Screening films that contain indium for a target surface energy

We search 13 films that contain indium for a crystal whose surface energy is 0.608 J/m² to within 0.030 J/m². Each candidate is calculated separately with PBEsol, using GPAW.

The table below gives the mean nearest-neighbour distance for each candidate, taken from earlier calculations.

| candidate | crystal structure | film | mean nearest-neighbour distance (Å) |
|---|---|---|---|
| Ga4InSb2As3(010) | Cm | 8.4 Å | 2.51 |
| GaIn2Sb3(100) | Imm2 | 4.5 Å | 2.67 |
| AlInCu(110) | Fmmm | 6.6 Å | 2.57 |
| InAuTe2(11-20) | P3m1 | 4.5 Å | 2.67 |
| InCuTeS(11-20) | R3m | 8.4 Å | 2.40 |
| AlIn2Sb2P(010) | Imm2 | 6.6 Å | 2.62 |
| Al2InAsP2(11-20) | P3m1 | 4.0 Å | 2.36 |
| In2IBr(110) | Amm2 | 9.8 Å | 3.04 |
| GaInSe2(100) | Pmn2_1 | 9.9 Å | 2.48 |
| NbInSi2(11-20) | R3m | 3.4 Å | 2.56 |
| InI(010) | Cmcm | 12.5 Å | 3.19 |
| InTlTe2(101) | I4/mcm | 5.4 Å | 2.90 |
| AlInSbP(11-20) | R3m | 4.3 Å | 2.44 |

The choice is guided by earlier results for films that contain indium, in which a larger mean nearest-neighbour distance mostly goes with a lower surface energy.

The first candidate is AlInCu(110), and its surface energy comes out as 0.969 J/m².

The result is too high. Going to a larger mean nearest-neighbour distance leads us to In2IBr(110) (mean nearest-neighbour distance 3.04 Å), with a result of 0.128 J/m².

This is too low, so we move to a crystal with a smaller mean nearest-neighbour distance: AlIn2Sb2P(010), with 2.62 Å. It gives 0.599 J/m².

With this result inside the tolerance, the search stops here, after three runs.